Calculations with PBE+D3 in GPAW determine the pressure at which the mean nearest-neighbour distance of CaS (rock salt) comes to 2.79 Å, within 0.01 Å. The available settings are limited to 0, 1.5, 3 and 6 GPa.

At 6 GPa, the first result is 2.76 Å. So far the value was too low. The next setting, 1.5 GPa, lies on the side indicated by the fact that pressure usually brings the atoms closer together. Its result was 2.81 Å. A straight line through the last two runs reaches the target at about 3.3 GPa. The nearest available setting, 3 GPa, gives 2.79 Å. This lies within the tolerance of the target, so the search ends.